The aim is to find, among 10 crystals of space group R-3m, one whose density comes to 4.91 g/cm³, within 0.10 g/cm³. I ran PBE in the unnamed code for one candidate at a time.

I already had the mean atomic mass of each candidate. The list follows.

| candidate | mean atomic mass (u) |
|---|---|
| Sc2S | 40.7 |
| Sn2TeO3 | 68.8 |
| Al2Ga3N5 | 33.3 |
| Si5Ge2 | 40.8 |
| Mg2Ir | 80.3 |
| MgCd3Se4 | 84.7 |
| Cl | 35.5 |
| Sn2Te3Se | 116.5 |
| TaAl3O | 55.6 |
| CsLaGe | 114.8 |

Earlier results show that, among crystals of space group R-3m, a higher mean atomic mass mostly goes with a higher density. This guided which candidate I tried next.

The search began with Mg2Ir, which gave a density of 7.61 g/cm³.

That is too high, so I moved to a crystal with a lower mean atomic mass: Cl, at 35.5 u. It gave 1.24 g/cm³.

Following a straight line through the last two results leads to a mean atomic mass of about 61.3 u. I ran TaAl3O, the nearest remaining candidate at 55.6 u, and obtained 4.51 g/cm³.

The value lies below the target, so I went on to Sn2TeO3, whose mean atomic mass is higher (68.8 u). It gave 6.47 g/cm³.

After four runs, I stopped the search without a match. Judging from the results so far and the rule that guided the search, the wanted crystal should have a mean atomic mass between 55.6 u and 68.8 u, but none of the untried candidates lies in that range. The closest result was that of TaAl3O, at 4.51 g/cm³.